### Search over pressure for the lattice parameter b of CoSO4 (Cmcm)

Sought: the pressure that gives CoSO4 (Cmcm) a lattice parameter b of 7.9303 Å ± 0.0090 Å. Method: PBE. Program: the unnamed code. Calculations are available only at 0, 1.5, 3 and 4.5 GPa.

An initial calculation at 0 GPa gives 7.9911 Å.
It is known that pressure usually shortens the lattice parameters. As the value so far is too high, the search continued with 1.5 GPa. The result was 7.9261 Å.
This satisfies the tolerance for the target value 7.9303 Å, and the search ends after two runs.
Exactly 7.9303 Å corresponds, by interpolation between the runs, to about 1.40 GPa.